The share of In replaced by Al is sought at which GaIn3Te3Se (Immm) has a lattice parameter c of 11.8435 Å, to within 0.0300 Å. The lattice parameter c is calculated with WC using SIESTA. Calculations are available only at the following settings: 0, 33.3, 66.7 and 100 %.

The search starts at 0 %, with a result of 11.9948 Å.

The first run used the extreme setting at one end of the available range, and its value was already too high. Only settings on one side of it could therefore bring the value down, and the next run used 33.3 %, which gave 11.8242 Å.

This is within the tolerance, and the search was stopped after two runs.

An interpolation between runs places exactly 11.8435 Å at about 29.5 %.